The question is which of 12 crystals of space group P-1 has a minimum direct gap of 1.2 eV, to within 0.1 eV. To answer it, we calculate the minimum direct gap candidate by candidate, using r2SCAN in VASP.

Earlier calculations give us the mean nearest-neighbour distance of every candidate, listed here:

```json
[
  {"candidate": "ZnGe2O5", "mean nearest-neighbour distance (Å)": 1.82},
  {"candidate": "Zr7As4O8", "mean nearest-neighbour distance (Å)": 2.21},
  {"candidate": "SrC2", "mean nearest-neighbour distance (Å)": 1.76},
  {"candidate": "V2AlGaO8", "mean nearest-neighbour distance (Å)": 1.80},
  {"candidate": "Sr2CrN3", "mean nearest-neighbour distance (Å)": 2.05},
  {"candidate": "Zr7P4O8", "mean nearest-neighbour distance (Å)": 2.20},
  {"candidate": "AlAuPt2F12", "mean nearest-neighbour distance (Å)": 1.90},
  {"candidate": "LiV4BiO12", "mean nearest-neighbour distance (Å)": 1.78},
  {"candidate": "Rb4SiO4", "mean nearest-neighbour distance (Å)": 2.14},
  {"candidate": "Li3GaMo2As2O14", "mean nearest-neighbour distance (Å)": 1.78},
  {"candidate": "Li3InMo2As2O14", "mean nearest-neighbour distance (Å)": 1.79},
  {"candidate": "Li3AlMo2As2O14", "mean nearest-neighbour distance (Å)": 1.78}
]
```

Here is a helpful pattern from earlier results: among crystals of space group P-1, the minimum direct gap mostly falls as the mean nearest-neighbour distance rises. So we let the mean nearest-neighbour distance guide our choice. We begin with Li3GaMo2As2O14, and the result is 3.3 eV. To bring the value down, we go to a crystal with a larger mean nearest-neighbour distance: Rb4SiO4, at 2.14 Å. This gives 3.3 eV. We are above the target, which points to a larger mean nearest-neighbour distance. The next candidate is Zr7As4O8, with a mean nearest-neighbour distance of 2.21 Å, and it gives 0.8 eV. A straight line through the last two results puts the target at a mean nearest-neighbour distance of about 2.20 Å. Of the crystals left, Zr7P4O8 comes nearest, with 2.20 Å, and it gives 1.1 eV. This crystal matches the target of 1.2 eV, so we are done after four runs.